At what pressure does the elastic constant C12 of BeSe (zinc blende) come to 97 GPa, within 2 GPa? I answered this with PBEsol calculations in Quantum ESPRESSO 7.5. Only a fixed set of settings was available for the calculations, namely 0, 4, 8 and 12 GPa, so the answer has to be one of these.

At 0 GPa, the first calculation gives 54 GPa.

The first run used the setting at one end of the available range, and the value it gave was too low. This meant that only the settings on one side of it were left to try, so the next run used 4 GPa, which gave 69 GPa.

The last two runs, joined by a straight line, point to about 11.5 GPa. At 12 GPa, the closest setting to that, the value is 97 GPa.

This is within the tolerance, so the search ended here.